The aim is a volume per atom of 13.1 Å³ (within 0.7 Å³) among 9 crystals that contain potassium. r2SCAN calculations in VASP treat one candidate at a time.

Below, the candidates are listed with their known mean atomic mass.

```
candidate    structure  mean atomic mass (u)
KIO3                P1                    43
K2NaAlF6         Fm-3m                    24
KClO3              R3m                    25
K2Bi4S7           C2/c                    88
KAuSe             Cmcm                   105
K2SrNiN6O12       Fm-3                    23
K2BrClO6           R3m                    29
K3ScCl6          Fm-3m                    37
KScF4            I-4m2                    27
```

For crystals that contain potassium, earlier results show that a higher mean atomic mass mostly goes with a larger volume per atom. This trend guides the choice of the next candidate.

The calculation for KAuSe comes first and returns 30.0 Å³. Since the value is too high, K3ScCl6 is tried next, having a lower mean atomic mass of 37 u. It yields 31.3 Å³. For K3ScCl6, the value departs from the target despite the guidance from mean atomic mass. Other factors evidently matter, and the search goes on. A lower mean atomic mass is needed, and K2SrNiN6O12 (23 u) is calculated next, returning 12.9 Å³. With this, the crystal sought is found after three runs.